At what pressure does the lattice parameter c of SiC (P6_3mc) reach 9.97 Å, within 0.01 Å? We answer this with Vashishta calculations in LAMMPS. Runs are limited to 0, 3, 6 and 9 GPa, and no intermediate settings are available.

Starting at 0 GPa, we obtain 10.06 Å. Physically, pressure usually shortens the lattice parameters. As the value so far is too high, the next run was made with 3 GPa, which yields 10.02 Å.

From the last two runs, a linear estimate puts the target at roughly 6.7 GPa. The run at 6 GPa, the nearest available setting, gives 9.97 Å. The result is within the tolerance of the target value, so no further runs are needed.